The question here is which of the 11 crystals of space group P-4m2 comes to a density of states near the Fermi level of 0.559 states/eV per atom, to within 0.030 states/eV per atom. Calculations are done one candidate at a time, with PBE in the unnamed code. Previous calculations supply the volume per atom of each candidate, shown in the table that follows.

| candidate | volume per atom (Å³) |
|---|---|
| FeCo3Ni3Pt | 11.685 |
| Ge3Pb | 28.477 |
| NbCo3Rh3W | 13.262 |
| Mg2PbP2 | 22.317 |
| TiAl2GaSb4 | 30.615 |
| FeNi3PtIr3 | 13.016 |
| Zn2PbP2 | 20.119 |
| GaSbAs2 | 28.960 |
| Li2MnCoP2 | 13.464 |
| Si2GeC | 15.294 |
| Ti3C2F | 11.693 |

Earlier work on crystals of space group P-4m2 suggests that their volumes per atom and densities of states near the Fermi level mostly move in opposite directions, a larger volume per atom going with a lower density of states near the Fermi level. That guided the selection here. The first candidate is Ge3Pb, with a density of states near the Fermi level of 0.144 states/eV per atom. To bring the value up, a candidate with a smaller volume per atom is needed. Zn2PbP2, whose volume per atom is 20.119 Å³, gives 0.468 states/eV per atom. As the result falls short of the target, the next candidate has a smaller volume per atom. Li2MnCoP2 (13.464 Å³) yields 0.544 states/eV per atom. The result lies within the tolerance, which makes this the crystal being looked for.